This workflow searches 10 crystals that contain germanium for a formation energy of 0.172 eV/atom, accepting results within 0.040 eV/atom. Each candidate is calculated in turn with PBE in CP2K 2026.2.

Values of volume per atom from earlier calculations are available for all candidates:

| candidate | structure | volume per atom (Å³) |
|---|---|---|
| Si4GeSnC2 | Cm | 17.08 |
| PtGe | Pnma | 17.00 |
| Ti3Ir3Si2Ge | P-62m | 14.97 |
| GeSn2Pb2 | R3m | 36.77 |
| HfTi3Si6Ge2 | P2 | 15.30 |
| GeSn3O8 | Cmmm | 12.06 |
| NiGe | CsCl type | 13.31 |
| Si4Ge5Sn2C | Cm | 22.20 |
| Ir4SiGe3 | Cm | 16.35 |
| Ge5Sn3 | P3m1 | 28.77 |

The search draws on a trend seen in earlier results for crystals that contain germanium, where a larger volume per atom mostly comes with a higher formation energy.

The search starts with Ge5Sn3. Its formation energy comes out at 0.062 eV/atom. The last result is short of the target, so the search moves to GeSn2Pb2, which has a larger volume per atom (36.77 Å³). It returns 0.148 eV/atom. This crystal meets the target of 0.172 eV/atom, which concludes the search after two runs.